Choice of the biaxial strain in the (001) plane for a given mean nearest-neighbour distance of Cd2TeSe (P-4m2)

This section finds the biaxial strain in the (001) plane that gives Cd2TeSe (P-4m2) a mean nearest-neighbour distance of 2.7019 Å. The tolerance is 0.0020 Å. Stillinger-Weber calculations in LAMMPS 22 Jul 2025 are used. Only the settings 0, +1, +2 and +3 % can be used.

At 0 %, the first run gives 2.6821 Å.
So far the value is too low. We know that stretching a crystal usually moves its atoms apart. The search therefore moves to +2 % and obtains 2.7026 Å.
The result meets the target of 2.7019 Å within the tolerance. The search ends after two runs.